Adjusting biaxial strain in the (110) plane to reach a given volume per atom in Zn2SeS (P-4m2)

This search finds the biaxial strain in the (110) plane for which Zn2SeS (P-4m2) reaches a volume per atom of 20.832 Å³, with a tolerance of 0.020 Å³. Runs use PBE+D3(BJ) in GPAW 26.7.0. Permitted settings for the runs are -1.5, -0.75, 0, +0.75 and +1.5 %. Intermediate values are not available.

The search begins at 0 %, with a result of 20.970 Å³. The value is too high. Since stretching a crystal usually gives it more volume, the next run uses -0.75 %, which gives 20.846 Å³. The result lies within the tolerance, and no further runs are needed.